Using r2SCAN+D3(BJ) in the unnamed plane-wave code, we search 11 crystals that contain oxygen for one with a Young's modulus of 112 GPa, allowing a deviation of 10 GPa. Candidates are calculated one at a time. For each candidate we already have the formation energy from previous calculations:

| candidate | structure | formation energy (eV/atom) |
|---|---|---|
| Y2O3 | P-3m1 | -3.885 |
| SeCO | R3m | -0.375 |
| LuBiS2O | P4/nmm | -1.941 |
| TiCd2SiO6 | Fm-3m | -2.306 |
| ZnSn2O3 | P2_1/m | -1.327 |
| BaSrZn2S2O2 | Amm2 | -2.100 |
| Na2TaNbO6 | R3 | -2.822 |
| Lu2Zr2O7 | Fd-3m | -3.748 |
| ZrHfTiGeO8 | P2 | -3.107 |
| LaYI2O2 | Imma | -3.187 |
| TiO2 | rutile | -3.338 |

In earlier results for crystals that contain oxygen, the formation energy and the Young's modulus mostly move in opposite directions, so a higher formation energy points to a lower Young's modulus. This guides the choice.

First, we calculate Y2O3. The result is 147 GPa.

That is too high. Moving to a higher formation energy, we take TiO2, whose formation energy is -3.338 eV/atom. Its result is 308 GPa.

Against the rule of thumb, TiO2 took us further from the target. The formation energy is clearly not the only factor, so the search continues. Since the result is above the target, we look for a higher formation energy. ZnSn2O3, at -1.327 eV/atom, gives 53 GPa.

The linear estimate from the last two results is a formation energy of about -1.792 eV/atom. The closest remaining candidate is LuBiS2O, with -1.941 eV/atom, and it yields 82 GPa.

Drawing a straight line through the previous two points, the target should be near a formation energy of -2.576 eV/atom. The nearest remaining candidate is Na2TaNbO6, at -2.822 eV/atom, which gives 119 GPa.

That is close enough to 112 GPa, and the search among the crystals is complete.